This section searches 11 crystals of space group R3m that contain oxygen for one with a density of 4.7 g/cm³, to within 0.2 g/cm³. Candidates are calculated one at a time with SevenNet-0 in SevenNet.

The table below lists the candidates together with their mean atomic mass, which is already known.

| candidate | mean atomic mass (u) |
|---|---|
| KCNO | 20 |
| Mg3AlInO6 | 28 |
| BaSrHf2O6 | 68 |
| LiTiO2 | 22 |
| MgGaInO4 | 39 |
| BaSrTi2O6 | 42 |
| BaZrO2F2 | 50 |
| MgZn3O4 | 36 |
| GaInGeO4 | 46 |
| LaScSb2O6 | 52 |
| RuBiO3 | 72 |

The choice was guided by a trend seen in earlier results for crystals of space group R3m that contain oxygen, namely that a higher mean atomic mass mostly comes with a higher density.

The first calculation is made for MgGaInO4 and gives 5.4 g/cm³. As this is above the target, the next candidate is MgZn3O4, whose mean atomic mass of 36 u is lower. Its calculation yields 4.8 g/cm³. This crystal is therefore the one that was sought, found after two runs.